The question here is what share of Se replaced by Te brings the formation energy of Zn3HgSe4 (Cm) to -0.583 eV/atom, to within 0.010 eV/atom. Calculations with r2SCAN in GPAW 26.7.0 answer it. The settings we could run are 0, 25, 50, 75 and 100 %. Nothing in between was computed.

The first calculation, at 0 %, gives -0.685 eV/atom. First run: an extreme setting, and the value is too low. There is nothing further out in that direction, so the search moves the other way. 50 % gives -0.546 eV/atom.

A linear estimate gives about 37 %. The closest available setting is 25 %, with -0.614 eV/atom. No setting hits the target. 25 % and 50 % are neighbours and their results bracket -0.583 eV/atom, yet both fall outside the tolerance. Best of the two is 25 % at -0.614 eV/atom. Interpolating linearly, the target would be reached near 36 %.

For reference, these are all the runs from this search, in the order they were carried out.

| share replaced (%) | formation energy (eV/atom) |
|---|---|
| 0 | -0.685 |
| 50 | -0.546 |
| 25 | -0.614 |